Among 16 crystals that contain tin, one with a mean nearest-neighbour distance within 0.03 Å of 2.01 Å is sought. Calculations are performed with MACE-MPA-0 in MACE for a single candidate at a time.

The candidates are listed below together with their mean atomic mass, which is known beforehand.

```
candidate,structure,mean atomic mass (u)
FeCo2Sn3,Cmmm,88
GeSn2N4,Pm,52
MgInAu2Sn,P-6m2,130
ZnSnN2,P3m1,53
InCuSnBi,P3m1,127
Ge4Sn3C3,Cm,68
FeNiSn2,P6/mmm,88
Co3Ag3Sn2,R3m,92
Ni5AgAu7Sn3,Amm2,134
BaSn2PbO6,Imm2,68
CoNi3Cu2Sn6,P-3m1,90
Sn4TeSe2S5,Cm,77
HfAl2SnO6,P4/mmm,45
Sn2Pb3O7,Cmcm,81
Si2GeSn2C3,Fmm2,50
SnSO,P2_13,56
```

For crystals that contain tin, earlier results indicate that the mean nearest-neighbour distance is mostly larger where the mean atomic mass is higher. This trend is used to choose the next candidate. For MgInAu2Sn, the first candidate, the mean nearest-neighbour distance comes out as 2.81 Å. As the result exceeds the target, the next candidate should have a lower mean atomic mass. SnSO, at 56 u, is chosen and yields 2.32 Å. Since the result is too high, the search moves to a lower mean atomic mass. The candidate HfAl2SnO6, whose mean atomic mass is 45 u, gives 2.00 Å. Accordingly, this is the crystal sought, and the search is concluded.